## Search for a specified formation energy among crystals that contain nitrogen

The objective is to find, among 15 crystals that contain nitrogen, a crystal whose formation energy is -0.553 eV/atom within 0.050 eV/atom. Each candidate is calculated separately with PBE+D3(BJ) in Quantum ESPRESSO. Known values of the mean atomic mass for the candidates are as follows.

| candidate | structure | mean atomic mass (u) |
|---|---|---|
| Al2B2SbN3 | R3m | 29.9 |
| AgSe2N | Imm2 | 70.0 |
| AlB2N3 | P3m1 | 15.1 |
| CdSiN2 | P-6m2 | 42.1 |
| InB3N4 | Imm2 | 25.4 |
| Al2B2AsPN2 | P-6m2 | 26.2 |
| InN | WC type | 64.4 |
| AlB5Sb3N3 | C2 | 40.7 |
| Ga2InB3N6 | P3m1 | 30.9 |
| AlB5N6 | Amm2 | 13.8 |
| Al2GaBN4 | P-6m2 | 23.8 |
| GaSbN2 | P3m1 | 54.9 |
| GaB5Sb2N4 | Amm2 | 35.3 |
| Al2As3P4N3 | P3m1 | 37.1 |
| InBiNF | P3m1 | 89.2 |

Within crystals that contain nitrogen, earlier results show a higher formation energy for most of those with a higher mean atomic mass. This serves as a guide in choosing among the candidates.

The first candidate is GaSbN2, whose formation energy comes out as 0.193 eV/atom. Since the result exceeds the target, the next candidate should have a lower mean atomic mass. This is Al2B2AsPN2 (26.2 u), which gives -0.291 eV/atom. To lower the result, the next crystal has a lower mean atomic mass: AlB2N3, at 15.1 u. Its calculation gives -0.704 eV/atom. From a straight line through the previous two results, the target should lie at a mean atomic mass of about 19.2 u. The nearest remaining crystal, Al2GaBN4 at 23.8 u, gives -0.374 eV/atom. Outcome: the target of -0.553 eV/atom was not reached. Taken together with the guiding rule, the results so far place the wanted mean atomic mass between 15.1 u and 23.8 u. No candidate not yet tried has a value in that interval, and the search has accordingly been stopped. The closest value obtained was -0.704 eV/atom, for AlB2N3.